Problem: determine the pressure that gives TiSnPb2O6 (Pmm2) a lattice parameter c of 4.106 Å ± 0.006 Å. Method: PBEsol, as run in VASP 6.6.1. The admissible settings are 0, 2, 4, 6 and 8 GPa, and no values between them are computed.

Starting at 0 GPa, the calculation gives 4.146 Å.

The current value is too high, and pressure usually shortens the lattice parameters. Accordingly, 4 GPa is chosen next. It gives 4.072 Å.

The last two results, joined by a straight line, meet the target at about 2.2 GPa. At 2 GPa, the available setting closest to this, the result is 4.105 Å.

This is within the tolerance, so the search ends.

The following table gives the runs in the sequence in which they were carried out.

```
pressure (GPa)  c (Å)
0               4.146
4               4.072
2               4.105
```